## Selecting one of the crystals of space group Fm-3m by its minimum direct gap

Which of 10 crystals of space group Fm-3m has a minimum direct gap of 2.2 eV, within 0.1 eV? The minimum direct gap is calculated for one candidate at a time with r2SCAN in VASP 6.6.1. Earlier calculations give the formation energy for each candidate. They are listed below.

```
candidate   formation energy (eV/atom)
RbK2BiCl6                      −1.7154
Cs2AuSbCl6                     −1.3745
TiGe2SnO6                      −1.6231
NaTi2BiO6                      −2.5966
Sr3WO6                         −2.8744
Ba2TiSiO6                      −3.1686
HgPb2TeO6                      −1.0022
LaLuAl2O6                      −3.5578
CsGaCl3                        −1.6355
RbK2ScCl6                      −2.2618
```

Among crystals of space group Fm-3m, those with a higher formation energy mostly have a smaller minimum direct gap. Earlier results show this. The search uses it.

The first calculation, for RbK2BiCl6, gives 4.4 eV. The result is above the target, so a crystal with a higher formation energy comes next. This is HgPb2TeO6, with −1.0022 eV/atom. Its result is 0.7 eV. A straight line through the last two results puts the target at a formation energy of about −1.2913 eV/atom. Of the candidates left, Cs2AuSbCl6 is closest, at −1.3745 eV/atom. It gives 1.7 eV. A linear estimate from the last two results gives a formation energy of about −1.5607 eV/atom. The nearest remaining candidate is TiGe2SnO6, with −1.6231 eV/atom. Its result is 2.2 eV. This is the crystal sought. The search took four runs.